Finding the share of Se replaced by S at which the mean nearest-neighbour distance of Cd3HgSe4 (Pm) is 2.6033 Å, within 0.0060 Å, took several PBE calculations in GPAW, which I describe below. The settings open to us are 0, 25, 50, 75 and 100 %, and no other values can be run.

To begin with I tried 75 %, which gave 2.5796 Å. This was below the target, but with only one run I could not tell which direction to take, so I tried 25 % next and got 2.6274 Å. A straight line through the last two runs reaches the target at about 50 %, and the nearest setting available is 50 %, which gave 2.6008 Å. Since this lies within the tolerance, the search was complete after three runs.